Target: a band gap of 3.096 eV for Sr2ZrO4 (I4/mmm), within 0.008 eV. The strain along [001] under uniaxial stress is varied. Runs use LDA in VASP 6.6.1. Runs are available only at -2.4, -1.6, -0.8 and 0 %.

At 0 %, the first run gives 3.143 eV. The first run used the setting at the end of the range, and its value was too high. Only settings on one side remain. The next run uses -1.6 % and gives 3.042 eV. A straight line through the last two runs reaches the target at about -0.74 %. The nearest setting available is -0.8 %. It gives 3.093 eV. That is close enough to 3.096 eV. Search done after three runs.